Density of states near the Fermi level among crystals that contain rhenium

Which of 14 crystals that contain rhenium has a density of states near the Fermi level of 0.505 states/eV per atom, within 0.020 states/eV per atom? The density of states near the Fermi level is calculated with SCAN in VASP 6.6.1, one candidate at a time. All calculations start from structures relaxed with PBEsol. The known mean atomic mass of the candidates is as follows.

<table>
<tr><th>candidate</th><th>structure</th><th>mean atomic mass (u)</th></tr>
<tr><td>ZnAlRe2</td><td>P4/mmm</td><td>116</td></tr>
<tr><td>VRe3</td><td>Cmmm</td><td>152</td></tr>
<tr><td>Mn3In2Re3C2</td><td>P-4m2</td><td>98</td></tr>
<tr><td>Re7W</td><td>Pmmm</td><td>186</td></tr>
<tr><td>AlRe2B2</td><td>Cmmm</td><td>84</td></tr>
<tr><td>ReWPb2O6</td><td>Fm-3m</td><td>88</td></tr>
<tr><td>Ba2ReWO6</td><td>Fm-3m</td><td>74</td></tr>
<tr><td>Y2Re4SiGeC2</td><td>Amm2</td><td>105</td></tr>
<tr><td>ReSi</td><td>P2_13</td><td>107</td></tr>
<tr><td>Ca2ReWO6</td><td>Fm-3m</td><td>55</td></tr>
<tr><td>Sr2ReWO6</td><td>Fm-3m</td><td>64</td></tr>
<tr><td>Pt2Re2SnSb</td><td>R3m</td><td>167</td></tr>
<tr><td>Y2GaRe4GeC2</td><td>Amm2</td><td>109</td></tr>
<tr><td>Mn2ReSnC</td><td>P4/mmm</td><td>85</td></tr>
</table>

Among crystals that contain rhenium, a higher mean atomic mass has mostly gone with a higher density of states near the Fermi level in earlier results, and the search uses this as a guide. A first calculation for AlRe2B2 gives 0.269 states/eV per atom. The value is too low, so we turn to ZnAlRe2, whose mean atomic mass is higher at 116 u. Its result is 0.838 states/eV per atom. A linear estimate from the last two results places the target near a mean atomic mass of 97 u. The closest remaining candidate is Mn3In2Re3C2, at 98 u, with 0.697 states/eV per atom. The value is too high, so we turn to Mn2ReSnC, whose mean atomic mass is lower at 85 u. Its result is 0.560 states/eV per atom. For the target of 0.505 states/eV per atom, the computed values and the search rule place the required mean atomic mass between 84 u and 85 u. No remaining candidate has mean atomic mass in this range, so the search was stopped after four runs. The nearest value obtained was 0.560 states/eV per atom, for Mn2ReSnC.